**Effect of thickness of a film with (101) faces on the density of states near the Fermi level of FeNi (P4/mmm)**

The thickness of a film with (101) faces is varied until the calculated density of states near the Fermi level of FeNi (P4/mmm) comes within 0.006 states/eV per atom of 0.720 states/eV per atom. All runs use r2SCAN in the unnamed plane-wave code. Before these calculations, the structures had been relaxed with PBE. Results may be obtained at 4.1, 8.2, 12.3 and 16.5 Å, but not at intermediate or other settings.

The first run, at 4.1 Å, gives 0.903 states/eV per atom.

At the limit of the range the value obtained was higher than required. The search therefore moves inward to 12.3 Å, for which the calculation gives 0.721 states/eV per atom. As this is within the tolerance of the target value, no further runs were made. The search required two runs.